Below, the thickness of a film with (110) faces is varied for CdS (zinc blende) until its band gap lies within 0.1 eV of 3.0 eV. The calculations were done in GPAW with HSE06@PBE. The crystal structures were relaxed beforehand with a different method, PBE. Keep in mind that runs exist for 4.2, 6.3, 8.4 and 10.5 Å only.

The first run, at 6.3 Å, gives 2.6 eV. That is too low, and one run alone does not show which way to go, so a second run is made at 4.2 Å. It gives 3.0 eV. That is close enough to the target of 3.0 eV, and the search ends after two runs.